The lattice parameter b of BaSrZrTiO6 (Pmmm) is to be brought to 5.7438 Å, within 0.0040 Å, by varying the pressure. Each run is a PBE calculation in VASP. Only the settings 0, 2, 4, 6 and 8 GPa are available for runs.

First run: 0 GPa, giving 5.7775 Å. 2 GPa is chosen next, because the value is too high and pressure usually shortens the lattice parameters. It gives 5.7536 Å.

The last step went the right way but not far enough. The next run, at 4 GPa, gives 5.7311 Å. Result: no setting qualifies. The neighbours 2 GPa and 4 GPa bracket 5.7438 Å without reaching the tolerance. 2 GPa is nearer, with 5.7536 Å. On a straight line between them, 5.7438 Å is reached at about 2.9 GPa.

In order, the runs were as follows.

| pressure (GPa) | b (Å) |
|---|---|
| 0 | 5.7775 |
| 2 | 5.7536 |
| 4 | 5.7311 |